The question for TiC (rock salt) is at which pressure its density reaches 5.099 g/cm³, within 0.009 g/cm³. We answer it with rSCAN calculations in GPAW 26.7.0. For this study, runs are limited to 0, 2.5, 5 and 10 GPa, with nothing in between.

First up is 0 GPa, giving 4.924 g/cm³. So far the result is too low. We know that pressure raises the density, so that points to 2.5 GPa as the next setting. It gives 4.969 g/cm³.

The straight line through the two most recent runs hits the target around 9.7 GPa. At 10 GPa, the nearest available setting, we get 5.099 g/cm³. That result is within the tolerance, which wraps up the search after three runs.